Screening crystals that contain aluminium for a desired formation energy

Calculations with r2SCAN in the unnamed plane-wave code are used to find, among 9 crystals that contain aluminium, a crystal with a formation energy of -0.8764 eV/atom, within 0.0400 eV/atom. The candidates are treated one at a time. Values of the mean nearest-neighbour distance, obtained in earlier calculations, are available for all candidates and are given below.

\begin{tabular}{lrr}
\hline
candidate & structure & mean nearest-neighbour distance (Å) \\
\hline
Al2NiW & Heusler & 2.6040 \\
Ti5AlSb2 & I4/mcm & 2.7091 \\
Al5Ni2PtRu2 & P4/mmm & 2.5247 \\
Nb3AlRu8 & R3m & 2.6494 \\
Ti3AlRu8 & R3m & 2.6484 \\
MgAlGaSe4 & I-4 & 2.4293 \\
Ga3AlAs4 & P3m1 & 2.4525 \\
AlIn5Sb3As3 & P3m1 & 2.6696 \\
Al3GaO6 & R-3 & 1.8579 \\
\hline
\end{tabular}

As earlier results for crystals that contain aluminium show, those with a larger mean nearest-neighbour distance mostly have a higher formation energy as well, and this relationship informs the order in which candidates are examined.

For Nb3AlRu8, the first crystal considered, the formation energy comes out as -0.0280 eV/atom.

To lower the result, a candidate with a smaller mean nearest-neighbour distance is selected, namely MgAlGaSe4 (2.4293 Å). It yields -1.0527 eV/atom.

A linear estimate from the last two results puts the target near a mean nearest-neighbour distance of 2.4672 Å. The closest remaining candidate is Ga3AlAs4 (2.4525 Å), which yields -0.4901 eV/atom.

After three runs, the search ends without a match. The results so far, read together with the rule that guided the search, place the wanted crystal at a mean nearest-neighbour distance between 2.4293 Å and 2.4525 Å. However, none of the remaining candidates falls within this interval. The closest result was that of MgAlGaSe4, at -1.0527 eV/atom, against a target of -0.8764 eV/atom.